We want the strain along [100] under uniaxial stress at which Mg5ZnS6 (C2/m) has a uniaxial stress of 1.206 GPa, with a tolerance of 0.300 GPa. Each run is a PBEsol calculation in VASP. Only the following settings can be used in a run: -2, -1, +1 and +2 %.

We start at -1 %. The result is -1.356 GPa.
The next run uses +2 % and gives 2.574 GPa. This choice follows from two facts: the value so far is too low, and more stretching needs more tensile stress.
The linear estimate from the last two runs is about +1.0 %. At +1 %, the nearest available setting, the result is 1.310 GPa.
The result meets the target of 1.206 GPa within the tolerance. The search stops here.

The following table summarizes every run above, listed in the sequence in which it was done.

| strain (%) | uniaxial stress (GPa) |
|---|---|
| -1 | -1.356 |
| 2 | 2.574 |
| 1 | 1.310 |